**Choosing the biaxial strain in the (001) plane that gives ZrTi3V2N6 (Pmm2) its target mean nearest-neighbour distance**

The mean nearest-neighbour distance of ZrTi3V2N6 (Pmm2) is to be brought to 2.0889 Å, within 0.0010 Å, by choosing the biaxial strain in the (001) plane. Each run is a PET-MAD-S 1.6 calculation in UPET. We may carry out runs at -1.6, -0.8, 0, +0.8 and +1.6 % and at no intermediate or additional settings.

We start at 0 % and obtain 2.0943 Å. The current result is too high. Given that stretching a crystal usually moves its atoms apart, -1.6 % is the sensible next choice, and it yields 2.0819 Å. Linearly, the target would lie at about -0.70 %. The closest setting available is -0.8 %. It gives 2.0889 Å. This is within the tolerance of the target, so the search ends here.